Lattice parameter a of MgZn3O4 (Pm) as a function of share of Zn replaced by Cd

The share of Zn replaced by Cd is varied until the calculated lattice parameter a of MgZn3O4 (Pm) comes within 0.020 Å of 5.667 Å. All runs use WC in SIESTA. Results may be obtained at 0, 16.7, 50, 83.3 and 100 %, but not at intermediate or other settings.

A first calculation at 100 % gives a value of 6.074 Å. At the limit of the range the value obtained was higher than required. The search therefore moves inward to 50 %, for which the calculation gives 5.841 Å.

A linear estimate from the last two runs places the target near 13 %. The closest available setting is 16.7 %, which gives 5.659 Å. This result lies within the tolerance, and the search ended.